The aim is to find the biaxial strain in the (001) plane at which the volume per atom of GeSn3Se4 (Pm) reaches 25.87 Å³, within 0.04 Å³. This is determined by calculations with rev-vdW-DF2 in VASP. Calculations are available only at -1, -0.5, 0, +0.5 and +1 %.

Starting at 0 % gave 26.30 Å³. Because stretching a crystal usually gives it more volume, a result that is too high indicates on which side the next setting lies. -1 % was therefore run, giving 25.89 Å³. With this result inside the tolerance, the search was concluded after two runs.